Calculations with PBEsol in GPAW were used to find the strain along [010] under uniaxial stress at which Si5Ge3 (Amm2) attains a mean nearest-neighbour distance of 2.3662 Å, within 0.0010 Å. No settings other than -2.4, -1.6, -0.8 and 0 % can be used in the calculations.

The calculation at −2.4 %, the first of the series, gave 2.3637 Å. Because stretching a crystal usually moves its atoms apart, a value that is too low indicates on which side the next setting should lie. Accordingly, −0.8 % was tried, with a result of 2.3748 Å. With the target enclosed by the runs at −2.4 % and −0.8 %, the setting −1.6 % was chosen in between. It yielded 2.3693 Å. The search ended without a suitable setting. The target of 2.3662 Å lies between the results for the neighbouring settings −2.4 % and −1.6 %, but neither is within the tolerance. The closer of the two is −2.4 %, with 2.3637 Å, and a straight line between the two results reaches the target at about −2.04 %.

In the following table, each run is listed in the order of its execution.

| strain (%) | mean nearest-neighbour distance (Å) |
|---|---|
| −2.4 | 2.3637 |
| −0.8 | 2.3748 |
| −1.6 | 2.3693 |